# Strain normal to the plane of GaInP2 (Cm) as a function of biaxial strain in the (001) plane

Search over biaxial strain in the (001) plane for GaInP2 (Cm). Target strain normal to the plane: -0.41 % ± 0.08 %. Method PBEsol, program VASP 6.6.1. Only -1, -0.5, +0.5 and +1 % are open for calculation.

At -0.5 % the result is 0.41 %. As a crystal that is stretched in a plane usually gets thinner across it, a value that is too high calls for a step toward +1 %. That run gives -0.81 %. Straight-line estimate: +0.51 %. Next run at +0.5 %, the nearest available, returns -0.41 %. Close enough to the target of -0.41 %. Search finished.